## A search among crystals of space group P2/m for a crystal with a given bulk modulus

We look for a crystal among 10 crystals of space group P2/m whose bulk modulus is 206 GPa, to within 6 GPa. Each candidate is calculated separately with PET-OMat-S, using UPET 0.3.1. We begin from values obtained in earlier calculations. The mean nearest-neighbour distance of each candidate is shown below.

| candidate | mean nearest-neighbour distance (Å) |
|---|---|
| Fe7Co6Ni | 2.4571 |
| BaCaMg4Sb4 | 2.9822 |
| Fe5Co2Ni3 | 2.5026 |
| Al3In3Ni2 | 2.6492 |
| Cu2AgRh | 2.6719 |
| CoRh | 2.5543 |
| NbVC | 2.0816 |
| ZrHfTi2N4 | 2.1889 |
| TiAl4Mo | 2.6651 |
| FeCo2Ni | 2.4933 |

The choice is guided by earlier results for crystals of space group P2/m. In those, crystals with a larger mean nearest-neighbour distance mostly show a lower bulk modulus.

Run 1: Al3In3Ni2, which gives 64 GPa.

Too low. The next candidate should have a smaller mean nearest-neighbour distance, so we take NbVC, whose mean nearest-neighbour distance is 2.0816 Å. Result: 205 GPa.

That meets the target of 206 GPa, so the search stops with this crystal.